Using VASP 6.6.1 with PBEsol, we determine the pressure at which the Grüneisen parameter of ScNi (CsCl type) comes to 1.39, allowing a tolerance of 0.02. Runs are limited to 0, 4, 8 and 12 GPa, and no intermediate settings are available.

The initial calculation at 0 GPa yields 1.67. At the extreme setting used first, the value was too high. Settings on one side are therefore the only ones left, and 4 GPa was tried next. It gave 1.54. The last two results define a straight line that meets the target at about 8.6 GPa. At 8 GPa, the nearest setting available, the value is 1.44. Moving further in the same direction, to 12 GPa, is the next step, since the last one was right but insufficient. It gives 1.36. The target of 1.39 falls between the results obtained for 8 GPa and 12 GPa, two adjacent settings, and both miss it by more than the tolerance. The search therefore ends with 12 GPa as the closest setting, at 1.36. A straight line through the two results reaches the target near 10.5 GPa.